Target: a band gap of 1.742 eV, within 0.070 eV, among 8 crystals that contain phosphorus. Each candidate is calculated separately with r2SCAN in VASP. Before these calculations, the structures had been relaxed with PBE.

Known mean atomic mass for all candidates:

```
candidate   structure  mean atomic mass (u)
FeNi2PO6           R3                 30.02
Al3GaAsP3        Pmm2                 39.81
MgMo2P2O10         P1                 29.21
AlGa2TlP4          Pm                 61.84
TaNb3P4            Pm                 72.95
Li3Bi2PS6       P-3m1                 55.18
RbPH2O4        P2_1/m                 22.81
Pb2PF            R-3m                116.09
```

Earlier results for crystals that contain phosphorus show that those with a higher mean atomic mass mostly have a smaller band gap. That guides which candidate to try.

Candidate 1 is Li3Bi2PS6, with a band gap of 0.617 eV. Too low. Going to a lower mean atomic mass, I picked Al3GaAsP3 (39.81 u), which gives 1.756 eV. This result fits, so this crystal is the answer and the search ends.